We search 11 crystals that contain selenium for a band gap of 2.47 eV, within 0.20 eV, and calculate the band gap for one candidate at a time with TASK in VASP. Before these calculations, we relax the crystal structures with r2SCAN. Before the search, we collect the known mean atomic mass of every candidate in a table.

```
candidate	mean atomic mass (u)
CdHgTeSe (Pmm2)	130
Zn3Hg3Se2S4 (P3m1)	90
Al2Se2S (Imm2)	49
Sn3TeSe2 (C2/c)	107
HgCdSe2 (Cm)	118
Mg2TeSe (I-42d)	64
TiPbSe3 (cubic perovskite)	98
Sn2Se3S (C2)	84
Hg2TeSe (I-42d)	152
MgSe (NiAs type)	52
Zn5Te4Se (Cm)	92
```

The choice follows a trend from earlier results. In crystals that contain selenium, the band gap is mostly smaller when the mean atomic mass is higher.

Our first calculation treats CdHgTeSe and gives a band gap of 0.58 eV.

With the result below the target, we turn to a lower mean atomic mass. The candidate TiPbSe3 has a mean atomic mass of 98 u and gives 0.00 eV.

For TiPbSe3, the result departs from the target, which the rule of thumb does not predict. Other factors besides the mean atomic mass play a role, so we continue. To raise the result, we look for a crystal with a lower mean atomic mass. MgSe, at 52 u, gives 4.60 eV.

The last two results suggest, by a straight line, a mean atomic mass of about 73 u for the target. Among the candidates left, Mg2TeSe (64 u) is nearest, and its result is 4.45 eV.

To bring the result down, we look for a crystal with a higher mean atomic mass. Zn5Te4Se, at 92 u, gives 2.46 eV.

This matches 2.47 eV within the tolerance, so the search ends here after five runs.